### Target transverse speed of sound within crystals of space group Pmmm

This search goes through 9 crystals of space group Pmmm, one at a time, until one shows a transverse speed of sound of 5.2 km/s within 0.1 km/s. Method: LDA in the unnamed plane-wave code. The candidates, with mean nearest-neighbour distance as known from earlier calculations:

```
candidate,mean nearest-neighbour distance (Å)
ScAl2InN4,2.135
NiCuPdSb,2.627
Sc2AlInN4,2.133
MnAlNiIr,2.530
InNiCuPd,2.618
MnAlNiRh,2.503
MnGaNiRh,2.518
MnAlNiAu,2.613
MnInNiRh,2.624
```

Guide for the choice: in earlier results for crystals of space group Pmmm, mean nearest-neighbour distance and transverse speed of sound mostly move in opposite directions, a larger mean nearest-neighbour distance with a lower transverse speed of sound. MnAlNiIr is calculated first and gives 2.7 km/s. That is below the target, so the next candidate should have a smaller mean nearest-neighbour distance: Sc2AlInN4, whose mean nearest-neighbour distance is 2.133 Å. It gives 5.2 km/s. Found after two runs: this crystal is within the tolerance of the target value.